# Finding the strain along [001] under uniaxial stress that gives CaV2O6 (C2/m) the wanted uniaxial stress

The question here is what strain along [001] under uniaxial stress brings the uniaxial stress of CaV2O6 (C2/m) to -0.45 GPa, to within 0.05 GPa. Calculations with PBEsol in VASP answer it. Calculations were possible at -1, -0.5, +0.5 and +1 %, and at no other settings.

Starting at +1 % gives 0.55 GPa. More stretching needs more tensile stress. Given that the value is too high, +0.5 % is the sensible next setting, and it gives 0.27 GPa. Drawing a straight line through the last two results puts the target near -0.79 %. I ran the nearest setting, -1 %, and got -0.54 GPa. The target lies between the results at -1 % and +0.5 %, so next is -0.5 %, between them. It gives -0.28 GPa. This search ends without a match. The target, -0.45 GPa, falls between the results for the neighbouring settings -1 % and -0.5 %, and neither is close enough. -1 % comes nearest, with -0.54 GPa. A linear estimate puts the target at roughly -0.83 %.

The table below lists every run so far, oldest first.

| strain (%) | uniaxial stress (GPa) |
|---|---|
| 1 | 0.55 |
| 0.5 | 0.27 |
| -1 | -0.54 |
| -0.5 | -0.28 |